For ZrOs2 (P6_3/mmc), we search for the pressure that yields a volume per atom of 16.792 Å³ within 0.010 Å³, running SevenNet-0 calculations in SevenNet. We restrict the runs to 0, 1.5, 3 and 4.5 GPa, and no intermediate settings are computed.

The search starts at 0 GPa, where the result is 17.078 Å³.

The search now has a value that is too high. Because pressure lowers the volume per atom, it turns to 3 GPa, and this run produces 16.880 Å³.

The linear estimate from the last two runs points to about 4.3 GPa. We run the nearest available setting, 4.5 GPa, and obtain 16.785 Å³.

The value now falls within the tolerance, which ends the search after three runs.